To find a maximum zone-centre phonon frequency without LO shift of 384.21 cm⁻¹ within 8.00 cm⁻¹ among 17 crystals of space group P4/mmm that contain ruthenium, we calculated the candidates one at a time with r2SCAN in the unnamed plane-wave code.

The mean atomic mass is already known for every candidate and is listed below.

| candidate | mean atomic mass (u) |
|---|---|
| TaNb2Ru3 | 111.7 |
| TaNbRu2 | 119.0 |
| CoRuSi4 | 45.4 |
| RuMo | 98.5 |
| Ti2RuMo | 73.2 |
| TiTaRu2 | 107.7 |
| Al4Ni3Ru | 48.1 |
| TaAl2Ru3 | 89.7 |
| NiRu | 79.9 |
| Ta3GaRu2 | 135.8 |
| AgRu3 | 102.8 |
| CoRuMo2 | 88.0 |
| Ta3Ru2W | 154.8 |
| Ti2AlRu | 55.9 |
| NiRuSi4 | 45.4 |
| Ru2WMo | 120.5 |
| TiRu2Ge | 80.7 |

For crystals of space group P4/mmm that contain ruthenium, earlier results point to a rule: a higher mean atomic mass usually means a lower maximum zone-centre phonon frequency without LO shift. That guides the choice of candidates.

A first calculation for Ta3Ru2W gives a maximum zone-centre phonon frequency without LO shift of 205.82 cm⁻¹. Since that is too low, we pick TiRu2Ge, whose mean atomic mass is lower at 80.7 u. Its result is 320.59 cm⁻¹. Too low. We move to a lower mean atomic mass and try Ti2AlRu (55.9 u), which gives 329.40 cm⁻¹. The result is below the target, so the next candidate should have a lower mean atomic mass. CoRuSi4, with 45.4 u, comes out at 389.47 cm⁻¹. This crystal is the one we were after, and the search ends.